Setting biaxial strain in the (001) plane to obtain a target volume per atom for LuNiBi (half-Heusler)

This search looked for the biaxial strain in the (001) plane that brought the volume per atom of LuNiBi (half-Heusler) to 21.098 Å³, with a tolerance of 0.020 Å³, using MACE-MPA-0+D3(BJ) in MACE. Calculations could be carried out only at -1.5, -1, -0.5 and 0 %.

At -1 %, the first run gave 20.823 Å³. The current value was too low, and stretching a crystal usually gives it more volume. Accordingly, -0.5 % was chosen as the next setting. Its run gave 20.962 Å³. A straight line through the last two runs reached the target at about -0.01 %. The nearest setting available was 0 %, which gave 21.102 Å³. The tolerance was met at this point, and the search ended.

Each run from the steps above appears in the table below, listed in the order of execution.

| strain (%) | volume per atom (Å³) |
|---|---|
| -1 | 20.823 |
| -0.5 | 20.962 |
| 0 | 21.102 |